# Searching crystals of space group Cmcm for a wanted density

Using r2SCAN in VASP 6.6.1, I compute the density of one candidate after another among 12 crystals of space group Cmcm until one is at 6.05 g/cm³ to within 0.10 g/cm³. For each candidate I already have the mean atomic mass:

```
candidate,mean atomic mass (u)
ZrAl,59
Na2SeO4,27
BaZr2SnO6,53
CsYHgS3,86
CaRhO3,38
CsAuSe,136
CsAg2BrCl2,83
MgSiO3,20
VGa,60
Sc3AlInN5,35
MnHO2,22
In,115
```

From what I have seen before for crystals of space group Cmcm, the mean atomic mass and the density tend to rise together. I pick candidates on that basis. I started with VGa and got 7.18 g/cm³. Above target. Next candidate: Na2SeO4, mean atomic mass 27 u, which is lower. It gives 3.29 g/cm³. The linear estimate from the last two results is a mean atomic mass of about 50 u. The closest remaining candidate is BaZr2SnO6, at 53 u, which gives 6.01 g/cm³. Close enough to 6.05 g/cm³. This is the one.